I ask at which pressure the mean nearest-neighbour distance of Nb5CN4 (R-3m) reaches 2.2091 Å, within 0.0007 Å, and answer this with PET-OMat-S calculations in UPET. Calculations were feasible at 0, 1.5, 3 and 6 GPa and at no other setting.

A first calculation at 0 GPa results in 2.2130 Å. At this point my result was too high. It is known that pressure usually brings the atoms closer together, so the next setting I chose was 1.5 GPa, and it yielded 2.2094 Å. The result agrees with 2.2091 Å within the tolerance, which concluded the search. In total I made two runs.